Finding the biaxial strain in the (001) plane that gives LiInO2 (I4_1/amd) a target minimum optical phonon frequency

Target: a minimum optical phonon frequency of 141.4 cm⁻¹ for LiInO2 (I4_1/amd), within 0.6 cm⁻¹. Setting varied: biaxial strain in the (001) plane. Each run is calculated with PET-MAD-S 1.6 in UPET. Only the settings -3.6, -2.4, -1.2 and 0 % are supported for runs.

The first run, at -3.6 %, gives 142.6 cm⁻¹. With the first run at an end of the range and its value too high, only one direction is left to explore. The workflow continues with -1.2 %: 129.3 cm⁻¹. Since the runs at -3.6 % and -1.2 % bracket the target, the next run is placed at -2.4 %. The result is 141.2 cm⁻¹. This value is close enough to the target, and the search stops here.

The table below lists all runs described above, in the order in which they were made.

| strain (%) | min. optical phonon at Γ (cm⁻¹) |
|---|---|
| -3.6 | 142.6 |
| -1.2 | 129.3 |
| -2.4 | 141.2 |